## Minimum direct gap of BAsO4 (I-4) tuned by biaxial strain in the (110) plane

Goal: a minimum direct gap of 4.837 eV (within 0.004 eV) for BAsO4 (I-4), to be reached by adjusting the biaxial strain in the (110) plane. All runs used PBEsol in VASP 6.6.1. The runs were limited to 0, +1, +2 and +3 %. No other settings were possible.

Started at 0 %. Result: 4.843 eV. The first run had used a setting at one end of the range, and its result was too high. Only settings on one side were left, so +1 % came next. It gave 4.834 eV. This result was close enough to the target of 4.837 eV, within the tolerance, and the search was finished. An interpolation between the runs put the exact value of 4.837 eV at about +0.67 %.